For GaAgTe2 (I-42d), the mean nearest-neighbour distance should be 2.6692 Å, within 0.0020 Å. Which pressure gives this? r2SCAN calculations in VASP are used to find out. We can run the calculation at 0, 0.5, 1 and 2 GPa only.

The first run is at 2 GPa. It gives 2.6456 Å.

So far the value is too low. Since pressure usually brings the atoms closer together, we move to 1 GPa. The result is 2.6611 Å.

The last two runs give a straight line. It reaches the target at about 0.48 GPa. We run at 0.5 GPa, the nearest setting, and get 2.6694 Å.

The result is close enough to 2.6692 Å. The search ends after three runs.

The runs are collected in the following table, in the order they were made.

```
pressure (GPa),mean nearest-neighbour distance (Å)
2,2.6456
1,2.6611
0.5,2.6694
```